Question: at which biaxial strain in the (10-10) plane does the strain normal to the plane of Al3InO6 (R3) reach 1.0 %, within 0.1 %? Answered by calculations with PET-MAD-S 1.6+D3(BJ) in UPET. Settings that can be run are limited to -1.5, -0.75, +0.75 and +1.5 %.

Starting at +1.5 %, the result is −0.9 %. The value is too low. A crystal that is stretched in a plane usually gets thinner across it, so the search moves to −0.75 %, which gives 0.5 %. The last two runs, joined by a straight line, put the target near −1.55 %. At −1.5 %, the nearest setting, the result is 1.0 %. The target was 1.0 %, and this result is within tolerance. Done.